The study seeks the strain along [11-20] under uniaxial stress at which Li2TaNbO6 (R3) has a density of 5.91 g/cm³, within 0.01 g/cm³. We run PET-OMat-S+D3(BJ) in UPET to find it. Runs are available at -2.4, -1.2, 0, +1.2 and +2.4 % and at no other setting.

The first run, at 0 %, gives 6.00 g/cm³. The value so far is too high. Since stretching a crystal usually lowers its density, the search moves to +1.2 %, which gives 5.96 g/cm³. A straight line through the two latest points meets the target near +2.7 %. At +2.4 %, the closest available setting, we obtain 5.91 g/cm³. That meets the target of 5.91 g/cm³ within the tolerance, and the search stops after three runs.